The biaxial strain in the (10-10) plane at which the Fermi velocity of Ga2TeS (R-3m) reaches 8.63 ×10⁵ m/s, within 0.03 ×10⁵ m/s, is determined from calculations with revTPSS in VASP. Structural relaxation was carried out with r2SCAN before the calculations reported here. Runs are possible at -1, -0.5, 0, +0.5 and +1 % only, and no other settings were considered.

Starting at 0 %, the calculation yields 8.23 ×10⁵ m/s. With the value too low and the direction of change not yet known, a second setting, +1 %, is tried. This gives 8.08 ×10⁵ m/s.

As the previous change increased the deviation from the target, the next run is carried out at -0.5 % on the opposite side and gives 8.28 ×10⁵ m/s. Since the last step was in the right direction but insufficient, the setting is moved on to -1 %, giving 8.62 ×10⁵ m/s. This is within the tolerance of the target, 8.63 ×10⁵ m/s, and the search was ended after four runs.